**Biaxial strain in the (001) plane needed for a chosen minimum direct gap in SrH2 (Pnma)**

The aim here is to find the biaxial strain in the (001) plane at which SrH2 (Pnma) has a minimum direct gap of 3.98 eV, to within 0.01 eV. The runs were done with RPBE in GPAW 26.7.0. Be aware that the structures were not relaxed with the same method. The relaxation was done earlier with PBE. Calculations are available only at the following settings: -3.6, -2.4, -1.2 and 0 %.

A first calculation at -2.4 % yields 3.95 eV. That is too low, and one run alone does not show which way to move, so a second run was made at -1.2 %. It gives 3.98 eV. This is within the tolerance of the target, so the search stops here after two runs.